The target is a lattice parameter a of 4.771 Å for SnO2 (rutile), within 0.009 Å. The setting to vary is share of Sn replaced by Ti. Each run uses MS-B86bl in VASP. The settings at which a calculation may be performed are restricted to 0, 25, 50, 75 and 100 %.

At 0 %, the first run yields 4.812 Å.

The first value was too high. It came from a setting at the end of the range. Every other setting lies on the same side. We try 50 % and get 4.727 Å.

Draw a straight line through the last two results. It meets the target near 24 %. The closest setting is 25 %, which gives 4.771 Å.

This is within the tolerance. The search ends here.